In this exercise, the biaxial strain in the (001) plane is varied until the density of HfO2 (P4_2/nmc) lies within 0.01 g/cm³ of 10.14 g/cm³. The density is calculated with rVV10 in Quantum ESPRESSO. For this exercise, the available settings are limited to 0, +0.5, +1 and +1.5 %.

At 0 %, the first run gives 10.22 g/cm³. So far the result is too high, and it is known that stretching a crystal usually lowers its density. The search therefore continues with +1 % and obtains 10.06 g/cm³.

From a linear estimate based on the last two runs, the target lies near +0.50 %. The closest setting we can use is +0.5 %, giving 10.14 g/cm³. Since this is within the tolerance, no further runs are needed. In total the search took three runs.